## Tuning the volume per atom of BPO4 (I-4) by adjusting the biaxial strain in the (100) plane

For BPO4 (I-4), the aim is a volume per atom of 10.93 Å³ within 0.05 Å³. The biaxial strain in the (100) plane is varied, and each setting is calculated with MACE-MPA-0+D3(BJ) in MACE. The calculations are restricted to the following settings: 0, +1, +2 and +3 %.

We begin at +2 %, which yields 11.05 Å³. Because stretching a crystal usually gives it more volume, a result that is too high tells us which side of the range to try next. We therefore choose 0 % and obtain 10.60 Å³.

A straight line through the last two runs reaches the target at about +1.5 %. The nearest available setting is +1 %, which gives 10.82 Å³. Between +1 % and +2 % the result passes the target of 10.93 Å³, but neither of these neighbouring settings lands within the tolerance. The best available result is 10.82 Å³, from +1 %. Linear interpolation places the target at roughly +1.5 %.